# Selecting from crystals that contain magnesium by effective electron mass

Using LDA in GPAW, the effective electron mass is calculated for candidates from 12 crystals that contain magnesium in turn until one lies within 0.04 mₑ of 0.84 mₑ. Geometries come from a prior relaxation with PBEsol.

For each candidate, the band gap from earlier calculations is given below.

| candidate | band gap (eV) |
|---|---|
| MgCd2C3N6 (C2/m) | 2.361 |
| SrCaMg2O8 (P-1) | 2.887 |
| MgScSe2I (I-4m2) | 1.490 |
| Mg3CdTe4 (Cm) | 1.650 |
| Ba2MgWO6 (Fm-3m) | 2.817 |
| MgCd5TeSe5 (Cm) | 0.448 |
| MgZnSe2 (R3m) | 1.454 |
| MgZn3Cd2S6 (P31m) | 1.607 |
| Mg3CdHgSe4S (Pm) | 0.512 |
| MgCdSe2 (P3m1) | 1.158 |
| Mg7CdTe2S6 (P3m1) | 0.603 |
| MgZn3O4 (P3m1) | 1.150 |

Earlier results for crystals that contain magnesium show that those with a larger band gap mostly have a larger effective electron mass. This guides the choice of the next candidate.

1. Starting with MgCdSe2, the result is 0.11 mₑ.
2. To bring the value up, MgCd2C3N6 is calculated next, with a larger band gap of 2.361 eV. It yields 0.85 mₑ.

This is within the tolerance. The search ends after two runs with this crystal.